I want to find the pressure at which ZnCO3 (R-3c) has a bulk modulus of 155.62 GPa, to within 2.00 GPa. The runs use PBEsol in Quantum ESPRESSO 7.5. For reference, the settings that can be run are 0, 2.5, 5 and 10 GPa. Values in between cannot be computed directly.

Starting at 10 GPa, the calculation gives 179.85 GPa.

The starting point was the extreme setting, and the value it produced was too high. Because no setting lies further out, the remaining candidates are all on one side. Running 5 GPa gives 156.22 GPa.

With 156.22 GPa at 5 GPa, the target of 155.62 GPa is met. The search used two runs.